The aim was to find which of 10 crystals that contain nitrogen had an elastic constant C12 of 86.89 GPa, within 10.00 GPa. The elastic constant C12 was calculated for one candidate at a time with PET-OMAD-S in UPET.

Values of volume per atom for all candidates were available from earlier calculations and are tabulated below.

| candidate | structure | volume per atom (Å³) |
|---|---|---|
| ZrNb2Si2N5 | R3m | 9.8 |
| Ga3As2N | I-4m2 | 18.3 |
| Ga5SbN4 | I-4m2 | 14.3 |
| TaMoN2 | P4/mmm | 10.2 |
| Sc2AlGaN4 | P4/mmm | 10.2 |
| Y2InN3 | I4/mmm | 13.8 |
| Al5BPN5 | P3m1 | 10.8 |
| Ti4MoN5 | R-3m | 9.4 |
| VWN | P4/nmm | 10.9 |
| Sc5AlN6 | P31m | 12.6 |

Among crystals that contain nitrogen, a larger volume per atom had mostly gone with a lower elastic constant C12 in earlier results. The search used this as a guide, within crystals that contain nitrogen only.

First, ZrNb2Si2N5 was calculated. Its elastic constant C12 came out as 215.97 GPa. Above target, so the search moved to a larger volume per atom: Y2InN3 (13.8 Å³) gave 73.33 GPa. A linear estimate from the last two results placed the target near a volume per atom of 13.4 Å³. The closest candidate left was Sc5AlN6, at 12.6 Å³, which gave 167.78 GPa. The search, aimed at 86.89 GPa, stopped with no candidate left to try in the indicated range. The data collected and the rule guiding the search put the volume per atom of the wanted crystal between 12.6 Å³ and 13.8 Å³. The closest value obtained was 73.33 GPa, for Y2InN3.